The in-plane stress of ZrSnPb2O6 (R3m) should come to 4.509 GPa, within 0.500 GPa. I searched for the biaxial strain in the (0001) plane that does this, using LDA in VASP 6.6.1. We can only run it at -1.6, -0.8, +0.8 and +1.6 %.

The starting point was +0.8 %, which gave 2.232 GPa. The value is too low. From physics, more stretching needs more tensile stress. So the next run uses +1.6 %. The result is 4.379 GPa. This lies within the tolerance of the target. The search took two runs.